Among 11 crystals of space group Fm-3m, we look for one with a volume per atom of 14.24 Å³ ± 0.30 Å³. Candidates are calculated one by one with PBE in VASP. The mean atomic mass of each candidate is already known:

```
candidate     mean atomic mass (u)
Er6Fe16Si7                    72.2
NbW3                         161.1
Mn8Ga2Co13C6                  48.9
FeCu2H6                       21.0
In2Fe21P6                     54.8
Sr2HfGeO6                     52.2
NaIn3                         91.9
NaPb2IO6                      66.0
Cs2LiMoF6                     48.3
Zn3Au                         98.3
Er3Ni20C6                     60.3
```

In earlier results for crystals of space group Fm-3m, mean atomic masses and volumes per atom mostly rise together. A higher mean atomic mass thus suggests a larger volume per atom.

First candidate: Er3Ni20C6, with 10.44 Å³. Since the value is too low, the next candidate has a higher mean atomic mass: NaIn3, with 91.9 u. Result: 26.90 Å³. By a straight line through the last two points, the target lies near a mean atomic mass of 67.6 u. NaPb2IO6, with 66.0 u, comes closest and gives 14.16 Å³. This matches the target of 14.24 Å³, so this crystal is the one sought. The search ends after three runs.